At which biaxial strain in the (010) plane does Ti4V3MoN4 (Pmm2) reach a volume per atom of 11.42 Å³, to within 0.05 Å³? This is settled by PBEsol calculations run in Quantum ESPRESSO. Runs can be done at -3, -1.5, 0, +1.5 and +3 % only.

Run 1, at 0 %, comes out at 11.68 Å³. Current result is too high, and stretching a crystal usually gives it more volume. That points to -1.5 %, which comes out at 11.42 Å³. This meets the tolerance. Search finished.